On the choice of pressure for a given density of ZrTiN2 (P4/mmm)

The aim is to find the pressure at which the density of ZrTiN2 (P4/mmm) reaches 6.30 g/cm³, within 0.01 g/cm³. This is determined by a series of PBE calculations in VASP 6.6.1. Calculations are available only at the following settings: 0, 2, 4 and 8 GPa.

The initial setting is 2 GPa. This gives 6.34 g/cm³.
So far the value is too high. It is known that pressure raises the density. The search therefore moves to 0 GPa, and the result is 6.30 g/cm³.
With this result inside the tolerance, the search is complete after two runs.